Films that contain oxygen: identification of a crystal with a specified electron affinity

A crystal with an electron affinity of 3.772 eV (tolerance 0.100 eV) is sought among 10 films that contain oxygen. Each candidate is calculated in turn, using PBEsol in SIESTA. Prior to these calculations, all structures had been relaxed with PBE.

Values of band gap for the candidates are known from earlier calculations and are given in the following table.

| candidate | crystal structure | film | band gap (eV) |
|---|---|---|---|
| MgZnO2(11-20) | R-3m | 7.6 Å | 0.70 |
| Sc2TiSiO7(010) | Cm | 4.4 Å | 3.08 |
| BaMnO3(11-20) | P6_3/mmc | 5.8 Å | 0.29 |
| Si2N2O(010) | Cmc2_1 | 11.1 Å | 3.01 |
| WO3(11-20) | P6/mmm | 8.7 Å | 0.54 |
| ScTaO4(001) | P2/c | 5.2 Å | 2.88 |
| SrSnO3(100) | Pnma | 11.6 Å | 1.14 |
| In2O3(010) | Pbcn | 8.4 Å | 0.24 |
| HfSiO4(010) | Cmmm | 6.6 Å | 1.95 |
| ScAl3O6(10-10) | P-3m1 | 8.2 Å | 3.11 |

Among films that contain oxygen, earlier results indicate that a larger band gap mostly goes with a smaller electron affinity. The choice of candidates was guided by this.

First run, Si2N2O(010): electron affinity 3.597 eV. Since the result is too low, ScTaO4(001) follows, its band gap being smaller at 2.88 eV. It gives 3.757 eV. The crystal sought is therefore this one. No further candidates were examined.